**Selecting among crystals that contain aluminium by mean nearest-neighbour distance**

Among 9 crystals that contain aluminium, one is sought whose mean nearest-neighbour distance is 2.5804 Å, within 0.0200 Å. Each candidate is calculated in turn, using MACE-MPA-0 in MACE 0.3.16. The candidates and their known values of mean atomic mass are shown below.

| candidate | structure | mean atomic mass (u) |
|---|---|---|
| Zn3AlInPt3 | Amm2 | 115.4 |
| Al2Ga2Sb3P | R3m | 73.7 |
| Sc2AlN3 | P3m1 | 26.5 |
| Al7Cu | C2/m | 31.6 |
| Sc2MnAlC | P4/mmm | 36.8 |
| Li2AlAuAs2 | R3m | 64.6 |
| Zr4AlC3 | P6_3/mmc | 53.5 |
| Sc3AlN4 | Cmmm | 27.2 |
| Al5Ag | C2/m | 40.5 |

Among crystals that contain aluminium, the mean atomic mass and the mean nearest-neighbour distance mostly rise together. So a higher mean atomic mass points to a larger mean nearest-neighbour distance. This guides the next choice.

1. The search begins with Sc2AlN3, which gives 2.0015 Å.
2. This lies below the target. A crystal with a higher mean atomic mass is tried next: Al2Ga2Sb3P, at 73.7 u. The result is 2.5671 Å.

This crystal fits. Two runs were made in all.